Tuning the maximum atomic spin moment of Fe2Co2N (P4/mmm) through the biaxial strain in the (001) plane

The aim is to find the biaxial strain in the (001) plane at which the maximum atomic spin moment of Fe2Co2N (P4/mmm) reaches 2.708 μB, within 0.008 μB. Calculations with r2SCAN in VASP are used to answer this. All structures used here had first been relaxed with PBE. At settings other than -1.6, -0.8, 0, +0.8 and +1.6 %, no runs could be done.

Starting at 0 % gives a value of 2.760 μB.

The value is too high. Since a single run does not show the direction, a second run follows at -0.8 %, giving 2.730 μB.

The last two runs give a linear estimate of about -1.39 %. The nearest setting to this is -1.6 %, where the result is 2.691 μB.

Settings -1.6 % and -0.8 % are neighbours, and their results bracket 2.708 μB. Since neither result falls within the tolerance, no setting was found. The closest result, 2.691 μB, belongs to -1.6 %. A linear estimate places the target at about -1.25 %.